# Progress report: searching crystals that contain titanium for a given elastic constant C33

The question is which of 15 crystals that contain titanium has an elastic constant C33 of 569 GPa, within 20 GPa. I answer it by calculating the candidates one after another with PET-MAD-S 1.6 in UPET 0.3.1. Here are the known values of the formation energy for the candidates, taken from earlier calculations.

```
candidate             formation energy (eV/atom)
Ti2MoN3 (I4/mmm)                          −1.394
TiNbN2 (R3m)                              −1.306
ScTiN2 (R-3m)                             −2.123
HfTiN2 (P-3m1)                            −1.928
ZrHfTi2N4 (I-4m2)                         −1.932
TiNbC2 (P4/mmm)                           −0.897
Ti4VC2N3 (R3m)                            −1.501
ScTiH4 (R-3m)                             −0.603
Ti3Al2WC2 (P3m1)                          −0.671
Ti3V3Al2C4 (P-3m1)                        −0.778
TiTa2N3 (I4/mmm)                          −1.363
TiZnI6 (R-3)                              −0.843
TiAlMo2C2 (P6_3/mmc)                      −0.523
TiNb4C2N3 (R3m)                           −1.106
TiZnCu2S4 (I-42m)                         −0.931
```

Among crystals that contain titanium, earlier results show that a higher formation energy mostly goes with a lower elastic constant C33. I let this guide which candidate to try.

I started with TiAlMo2C2. Its elastic constant C33 comes out as 297 GPa. The value is too low. So the next pick is Ti2MoN3, whose formation energy is lower, at −1.394 eV/atom. It gives 569 GPa. This is the crystal I was looking for, so the search ends after two runs.